The search here runs through 9 crystals of space group Cmcm, looking for a bulk modulus of 13.7 GPa within 2.0 GPa. Each candidate is calculated in turn with PBE, using VASP. Earlier calculations already give the volume per atom of each candidate, as the table shows.

| candidate | volume per atom (Å³) |
|---|---|
| Si | 21.982 |
| K2LiAs | 31.180 |
| Li2AgAs | 17.958 |
| Li2AgSb | 20.708 |
| K2LiSb | 36.282 |
| BiAsO4 | 16.283 |
| K2LiP | 29.061 |
| Li4SiO4 | 9.224 |
| Ag2S | 22.551 |

Guided by earlier results for crystals of space group Cmcm, the search relies on the finding that those with a larger volume per atom mostly show a lower bulk modulus.

The search starts with BiAsO4, which gives 50.2 GPa. Above the target, then. Next in line is K2LiP, chosen for its larger volume per atom of 29.061 Å³, and it gives 18.0 GPa. By a linear estimate from the last two results, the target lies near a volume per atom of 30.767 Å³. The closest remaining candidate is K2LiAs, at 31.180 Å³, which yields 16.4 GPa. The last two points suggest, along a straight line, a volume per atom near 34.756 Å³. Among those left, K2LiSb is closest at 36.282 Å³, and its result is 14.4 GPa. This crystal fits, and the search ends here.